We want a crystal with a longitudinal speed of sound of 4.80 km/s, to within 0.20 km/s, from a list of 12 crystals of space group R-3m. The calculations, with MACE-MPA-0 in MACE 0.3.16, go one candidate at a time.

Previous calculations have established the mean nearest-neighbour distance of every candidate. These values are collected in the following table.

| candidate | mean nearest-neighbour distance (Å) |
|---|---|
| CsLi6BiO6 | 2.1144 |
| ZnPtO2 | 1.9957 |
| Y2AlGa2N5 | 2.2099 |
| Sn3PbS4 | 2.9365 |
| Ti2MnB6 | 1.9230 |
| YSc2Al2N5 | 2.1842 |
| YSc2In2N5 | 2.3290 |
| LaTlS2 | 3.0133 |
| Ir4SiGe | 2.4490 |
| YSc2Ga2N5 | 2.2228 |
| ZrHfO4 | 2.2014 |
| HfSn3Se4S4 | 2.6410 |

In earlier results for crystals of space group R-3m, the mean nearest-neighbour distance and the longitudinal speed of sound have mostly moved in opposite directions, so that a larger mean nearest-neighbour distance meant a lower longitudinal speed of sound. The search follows this trend.

First in line is Ti2MnB6, with a result of 10.44 km/s. Too high, so we move to a larger mean nearest-neighbour distance. The choice is Sn3PbS4, whose mean nearest-neighbour distance is 2.9365 Å, and its result is 3.87 km/s. Too low, so we move to a smaller mean nearest-neighbour distance. The choice is HfSn3Se4S4, whose mean nearest-neighbour distance is 2.6410 Å, and its result is 3.30 km/s. Against expectation, the result for HfSn3Se4S4 is further from the target than before. The mean nearest-neighbour distance is only part of the story, and the search proceeds. Since the value falls short, the search moves to Ir4SiGe, whose mean nearest-neighbour distance of 2.4490 Å is smaller. It gives 4.69 km/s. The value now falls within the accepted range around the target, so this is the crystal the search was after.